At which pressure does the maximum zone-centre phonon frequency without LO shift of AlGa2InSb4 (Pmm2) reach 357.85 cm⁻¹, within 2.00 cm⁻¹? I answer this with r2SCAN calculations in the unnamed code. I can run calculations only at the following settings: 0, 2, 4 and 6 GPa.

The first run, at 0 GPa, gives 324.63 cm⁻¹. My first run used the setting at one end of the range, and its result came out too low. That leaves only settings on one side, so I ran 4 GPa next, which gives 347.50 cm⁻¹.

From a straight line through the last two points, the target lies at roughly 5.8 GPa. I use 6 GPa and get 357.28 cm⁻¹. This result lies within the tolerance of the target, and I stop after three runs.